## Screening of crystals that contain indium for a target maximum zone-centre phonon frequency without LO shift

Among 13 crystals that contain indium, a crystal with a maximum zone-centre phonon frequency without LO shift of 220 cm⁻¹ ± 8 cm⁻¹ is sought. Candidates are calculated one by one with PBEsol in GPAW 26.7.0. Values of the mean nearest-neighbour distance from earlier calculations are given for each candidate in the table below.

| candidate | structure | mean nearest-neighbour distance (Å) |
|---|---|---|
| Rb2AlInSe4 | I-42m | 2.692 |
| In2S3 | R-3c | 2.554 |
| Cs2InBiF6 | Fm-3m | 2.520 |
| In3AgAs2Te2 | P-4m2 | 2.674 |
| Ga3In2SbAs4 | Cm | 2.511 |
| MnInCl3 | R3m | 2.586 |
| In2Cu | antifluorite | 2.705 |
| BaIn3 | Cu3Au type | 3.467 |
| LiInCl2 | P4/mmm | 2.949 |
| InCuPt | half-Heusler | 2.564 |
| AlInBiAs | R3m | 2.576 |
| Na2InPb | F-43m | 3.257 |
| NaInSe2 | R-3m | 2.819 |

In earlier results for crystals that contain indium, mean nearest-neighbour distance and maximum zone-centre phonon frequency without LO shift mostly move in opposite directions, with a larger mean nearest-neighbour distance corresponding to a lower maximum zone-centre phonon frequency without LO shift. Candidates are chosen accordingly.

1. AlInBiAs is taken first. Result: 342 cm⁻¹.
2. This is too high, so a crystal with a larger mean nearest-neighbour distance is next: LiInCl2, with a mean nearest-neighbour distance of 2.949 Å. It gives 218 cm⁻¹.

This is within the tolerance of the target, so this crystal is the one sought.